Search over pressure for a target band gap of Na2S (antifluorite)

The question is which pressure brings the band gap of Na2S (antifluorite) to 2.17 eV within 0.05 eV. It is answered by runs with PBEsol in the unnamed plane-wave code. The available settings are limited to -2, -1, 0, 0.3, 0.7, 1.5, 3, 5 and 10 GPa.

At 0.3 GPa, the first calculation gives 2.46 eV. The value is above the target. With one point the direction is unknown. A second run at −1 GPa gives 2.31 eV. A linear estimate from the last two runs puts the target at about −2.21 GPa. The closest setting on offer is −2 GPa. It gives 2.18 eV. This is within the tolerance of the target. The search ends with three runs in total.